Which of 9 crystals of space group P1 that contain sulfur has a band gap of 1.609 eV, within 0.050 eV? The band gap is calculated with HSE06 in VASP 6.6.1, one candidate at a time.

The table below collects the volume per atom of the candidates, as found in earlier calculations.

| candidate | volume per atom (Å³) |
|---|---|
| Al3GaTe2Se2S2 | 27.366 |
| Cu4SiGeS6 | 18.117 |
| CdCu2GeS4 | 20.128 |
| BeAg2SiS4 | 19.302 |
| ZnCu2GeS4 | 18.874 |
| AlGa3Te2Se2S2 | 27.649 |
| Ga3InS6 | 23.076 |
| Pt8SeS7 | 17.332 |
| GaIn3S6 | 26.065 |

Since earlier results for crystals of space group P1 that contain sulfur show a larger volume per atom mostly going with a larger band gap, the volume per atom is used to guide the choice.

The first candidate is Pt8SeS7, and its band gap comes out as 1.222 eV.

This is below the target, and CdCu2GeS4 is chosen next for its larger volume per atom of 20.128 Å³. It yields 1.572 eV.

With this, the search has found the crystal it was looking for after two runs.